We sought the thickness of a film with (110) faces at which the band gap of PbTe (rock salt) reaches 0.79 eV, within 0.02 eV, using PBEsol calculations in GPAW. Within this study, runs can be made at 4.6, 9.1, 13.7 and 18.2 Å and at no other setting.

A first calculation at 4.6 Å results in 1.03 eV. 9.1 Å was tried next, because the first run, made at the end of the range of settings, gave a value that was too high and left candidates on one side only. It gave 0.79 eV. The result agrees with the target of 0.79 eV within the tolerance, so the search stopped here.